**Biaxial strain in the (001) plane required for a given volume per atom of ZrZn4Sb2As2 (P4/mmm)**

Question: at which biaxial strain in the (001) plane does the volume per atom of ZrZn4Sb2As2 (P4/mmm) reach 23.7 Å³, within 0.1 Å³? Calculations with PBE in the unnamed plane-wave code are used to answer it. The settings at which a run can be performed are -3, -1.5, 0, +1.5 and +3 %, and no intermediate values are available.

A first calculation at 0 % gives 22.9 Å³. With the result too low, the search turns to the side indicated by physics: stretching a crystal usually gives it more volume. Accordingly, +1.5 % is run next and returns 23.4 Å³. By a linear estimate through the last two points, the target lies at about +2.4 %. The next run uses +3 % and yields 23.9 Å³. No available setting meets the target. The neighbouring settings +1.5 % and +3 % give results on either side of 23.7 Å³, both outside the tolerance. Closest is +3 %, with 23.9 Å³. Linear interpolation between the two places the target at about +2.4 %.